Which of these 8 crystals of space group P-4m2 reaches a minimum direct gap of 0.431 eV (within 0.040 eV)? We check one candidate after another with LDA calculations in CP2K. These calculations start from structures that had already been relaxed with r2SCAN.

We already have the mean atomic mass for each candidate, so we list it here:

| candidate | mean atomic mass (u) |
|---|---|
| GaInP2 | 61.6 |
| Cd6Te5S | 112.0 |
| ZnCdSe2 | 83.9 |
| GaAlN2 | 31.2 |
| Zn6Te5S | 88.5 |
| Al2Ga2As3P | 56.1 |
| GeSiC2 | 31.2 |
| GaIn5P6 | 69.1 |

The choice is guided by a trend seen in earlier results for crystals of space group P-4m2: the ones with a higher mean atomic mass mostly have a smaller minimum direct gap. First up is Al2Ga2As3P, with a minimum direct gap of 1.069 eV. That is too high, so we pick a crystal with a higher mean atomic mass next: ZnCdSe2, whose mean atomic mass is 83.9 u. It gives 0.518 eV. Drawing a straight line through the last two points, the target should be near a mean atomic mass of 88.3 u. We take Zn6Te5S (88.5 u), the nearest one left, and get 1.013 eV. For Zn6Te5S, the value went the wrong way despite the rule of thumb. Clearly the mean atomic mass does not tell the whole story, but we keep going. To bring the value down, we choose a crystal with a higher mean atomic mass, namely Cd6Te5S (112.0 u). The result is 0.414 eV. This crystal meets the target of 0.431 eV within the tolerance, and the search ends.